Volume per atom of Mo4TeSe4S3 (Cm) as a function of strain along [010] under uniaxial stress

The aim is the strain along [010] under uniaxial stress at which Mo4TeSe4S3 (Cm) has a volume per atom of 19.99 Å³, within 0.02 Å³. Runs with r2SCAN+D3(BJ) in VASP 6.6.1 are used to find it. Runs are available only at -1.6, -0.8, 0, +0.8 and +1.6 %.

Starting at +1.6 % gives a value of 20.28 Å³. It is known that stretching a crystal usually gives it more volume. The value so far being too high, 0 % was chosen next and gave 20.09 Å³. A straight line through the last two runs reaches the target at about -0.84 %. The nearest available setting, -0.8 %, gives 19.99 Å³. The value is close enough to the target, so no further run is needed. The search took three runs.